**Biaxial strain in the (001) plane as a control on the maximum zone-centre phonon frequency without LO shift of ZrV2 (cubic Laves)**

We ask at which biaxial strain in the (001) plane the maximum zone-centre phonon frequency without LO shift of ZrV2 (cubic Laves) reaches 260.5 cm⁻¹, within 1.0 cm⁻¹, and answer this with PBEsol calculations in the unnamed code. Calculations are available only at the following settings: -2.4, -1.2, 0, +1.2 and +2.4 %.

The first run, at 0 %, gives 255.0 cm⁻¹. The value is too low, but with only one point the direction is unclear. A run at -1.2 % gives 260.2 cm⁻¹. This meets the target of 260.5 cm⁻¹ within the tolerance, which concludes the search after two runs.